Target: a density of 6.597 g/cm³ for SrTi2PbO6 (P4/mmm), with a tolerance of 0.010 g/cm³. The setting to vary is the pressure, and the calculations use PET-OMat-S in UPET 0.3.1. The settings available for the runs are 0, 2, 4 and 6 GPa, and no others.

First setting: 0 GPa. Result: 6.521 g/cm³.

So far the result is too low. We know that pressure raises the density, so the next run uses 2 GPa. It gives 6.596 g/cm³. That result is close enough to the target of 6.597 g/cm³, and we stop after two runs.